At which share of I replaced by Cl does the volume per atom of Ag5PS4I2 (Amm2) reach 21.56 Å³, within 0.10 Å³? Calculations with PET-MAD-S 1.6 in UPET answer this. Calculations are available only at the following settings: 0, 25, 50, 75 and 100 %.

The search begins at 50 %, with a result of 22.78 Å³. This is too high, and one run does not show which way to go. A second run at 0 % gives 24.13 Å³. The last two runs, joined by a straight line, point to about 95 %. The run at 100 %, the nearest setting, gives 21.54 Å³. This lies within the tolerance of the target, so the search ends after three runs.